The aim here is to find the biaxial strain in the (001) plane at which the mean nearest-neighbour distance of BaSnO2 (P4mm) reaches 2.319 Å within 0.001 Å, using PBE calculations in GPAW. Runs are available at -2.25, -1.5, -0.75 and 0 % and at no other settings, which means the setting in question can only be one of these.

A first calculation at -0.75 % yields 2.335 Å. It is known that stretching a crystal usually moves its atoms apart. With the current value too high, this pointed the search toward -2.25 %, and the run there gave 2.320 Å. This satisfies the tolerance, and the search is complete.